For Al2GaAs2P (Imm2), the question is which biaxial strain in the (100) plane gives a density of 3.94 g/cm³ within 0.01 g/cm³. Each run is an r2SCAN calculation in VASP 6.6.1. The entries for this crystal cover -3, -2, -1 and 0 % and no other settings.

The search begins at -3 % with a result of 4.00 g/cm³.

So far the value is too high. It is known that stretching a crystal usually lowers its density. Accordingly -2 % is tried next and yields 3.94 g/cm³. The result meets the target of 3.94 g/cm³ within the tolerance. The search is complete.